Among 12 crystals that contain oxygen, we seek one whose bulk modulus is 208.8 GPa within 5.0 GPa, calculating candidates one by one with PET-OMat-S in UPET.

For each candidate, the volume per atom is known from earlier calculations and appears in the following table.

```json
[
  {"candidate": "TiSiO4 (F-43m)", "volume per atom (Å³)": 21.0},
  {"candidate": "MnSnAs2O8 (C2/m)", "volume per atom (Å³)": 13.6},
  {"candidate": "BaO (rock salt)", "volume per atom (Å³)": 22.1},
  {"candidate": "Na2CoPbO4 (C2/m)", "volume per atom (Å³)": 12.5},
  {"candidate": "PdAs2O6 (P-31m)", "volume per atom (Å³)": 11.1},
  {"candidate": "Fe2WMoO8 (P2)", "volume per atom (Å³)": 11.7},
  {"candidate": "Al2CO (R-3m)", "volume per atom (Å³)": 10.1},
  {"candidate": "Li2FeSiO4 (I-42m)", "volume per atom (Å³)": 10.7},
  {"candidate": "BeO (rock salt)", "volume per atom (Å³)": 6.1},
  {"candidate": "VAu4O4 (I-42m)", "volume per atom (Å³)": 15.8},
  {"candidate": "YCd4SbO4 (P4/mmm)", "volume per atom (Å³)": 18.5},
  {"candidate": "MnGeO3 (R3c)", "volume per atom (Å³)": 10.4}
]
```

Within crystals that contain oxygen, those with a larger volume per atom have mostly shown a lower bulk modulus in earlier results, and the selection follows this rule.

For Li2FeSiO4, the first candidate, the result is 45.2 GPa. With the result below the target, the search moves to a smaller volume per atom and takes BeO (6.1 Å³), which gives 211.1 GPa. The search therefore ends here, with this crystal as the one sought.